Calculations with PBE in CP2K 2026.2 are used to find at which pressure the volume per atom of Al4GeC2 (R3m) comes to 14.39 Å³, within 0.04 Å³. Runs could be performed at 0, 1.5, 3 and 6 GPa and at no other settings.

To begin with, a run at 3 GPa gives 14.15 Å³.

The value so far was too low. Since pressure lowers the volume per atom, the next run moved to 1.5 GPa, which gave 14.36 Å³.

That result is within the tolerance, and no further runs were needed.